Using rev-vdW-DF2 in CP2K 2026.2, I searched 12 crystals of space group I4/mmm for a density of 21.7 g/cm³, within 0.5 g/cm³, one calculation at a time. Here is the mean atomic mass of each candidate, known in advance:

| candidate | mean atomic mass (u) |
|---|---|
| NbW2 | 153.53 |
| HgF | 109.79 |
| SrPd2Sb2 | 108.80 |
| YFe2Si2 | 51.35 |
| TiAl3 | 32.20 |
| Ir | 192.22 |
| Sr2ZnP2 | 60.51 |
| WN | 98.92 |
| HfTa2C3 | 96.07 |
| MoSi2 | 50.71 |
| Hf2Cd | 156.46 |
| GaAu2 | 154.55 |

For crystals of space group I4/mmm, earlier results show a clear tendency: a higher mean atomic mass mostly comes with a higher density. I let this guide the choice.

I began with Hf2Cd and got 11.9 g/cm³. Since the value is too low, I chose Ir, with a mean atomic mass of 192.22 u, which is higher. The result is 21.6 g/cm³. So this is the crystal the search was meant to find.